**Finding the share of Nb replaced by V that gives TaNb3O8 (C2/m) its target lattice parameter a**

The question for TaNb3O8 (C2/m) is at which share of Nb replaced by V its lattice parameter a reaches 9.46 Å, within 0.03 Å. We answer it with PBE calculations in VASP 6.6.1. We can run the calculations at 0, 33.3, 66.7 and 100 % and at no other settings.

First up is 33.3 %, giving 9.65 Å.

Too high so far. One run is not enough to know which way to go, so a second one at 0 % follows, giving 9.94 Å.

A straight line through the last two runs reaches the target at about 55 %. The nearest available setting is 66.7 %, which gives 9.47 Å.

The search ends here, since this is within the tolerance. Total: three runs.